Which biaxial strain in the (0001) plane brings the band gap of AlGa7N8 (P3m1) to 3.55 eV? We accept anything within 0.02 eV. To find out, we run GLLB-SC in GPAW. The structures were relaxed beforehand. That was done with PBEsol. The catch is that runs exist for -2, -1, 0, +1 and +2 % and for nothing in between.

We start at 0 %. The result is 3.45 eV.

The result is too low. We need a second point to see the trend. At -1 % we get 3.51 eV.

Draw a straight line through the last two runs. It hits the target at about -1.7 %. The nearest setting we can use is -2 %, and it gives 3.55 eV.

This is close enough to 3.55 eV. We are done, after three runs.